At what share of Cu replaced by Ag does the mean nearest-neighbour distance of CuCSN (R3m) come to 1.523 Å, within 0.004 Å? To answer this, we ran calculations with HSE03 in the unnamed plane-wave code at a sequence of settings. The set of settings we were able to run comprises 0, 33.3, 66.7 and 100 % and nothing else.

The search opened with a run at 100 %, which gave 1.550 Å. Since the first result was too high and had come from a setting at the edge of the range, every remaining candidate lay on a single side of it. The search moved to 33.3 %, and this run gave 1.500 Å. From a linear estimate based on the last two runs we expected the target at about 64 %, so we ran at 66.7 %, the closest setting available, and obtained 1.525 Å. That is close enough to the target of 1.523 Å, and no further runs were needed.